## Picking a crystal from crystals of four elements by its formation energy

This page records a search among 14 crystals of four elements for a formation energy of −0.753 eV/atom (tolerance 0.090 eV/atom). Calculations were done one by one with r2SCAN in GPAW.

The table below gives the volume per atom of each candidate, taken from earlier calculations.

| candidate | volume per atom (Å³) |
|---|---|
| KLaZr2O6 (I-42m) | 13.83 |
| AlCd2AgTe4 (I-42m) | 32.76 |
| HfTi3Si4Ge4 (C2) | 15.42 |
| ZrTiSn2O6 (P4mm) | 13.66 |
| AlGaAsN (P3m1) | 16.25 |
| AlGaBiAs (Pmm2) | 27.19 |
| Ti3Co3Si2Sn (P-62m) | 13.95 |
| Ti2MoSiC2 (P-6m2) | 11.91 |
| ZnAu2GeTe4 (I-4) | 29.77 |
| GaInBiAs (Pmm2) | 30.03 |
| Co2CuPtO4 (P2/m) | 10.05 |
| HfTiMo2N2 (Pm) | 12.75 |
| TaVSiC (R3m) | 12.85 |
| LiMgPdSn (F-43m) | 16.91 |

I chose the next candidate using a trend from earlier results for crystals of four elements: where the volume per atom is larger, the formation energy is mostly higher as well.

I began with TaVSiC and got −0.414 eV/atom.

Above the target, so I went to a smaller volume per atom. Ti2MoSiC2 (11.91 Å³) gives −0.726 eV/atom.

Done: Ti2MoSiC2 gives −0.726 eV/atom, which is within tolerance, after two runs in total.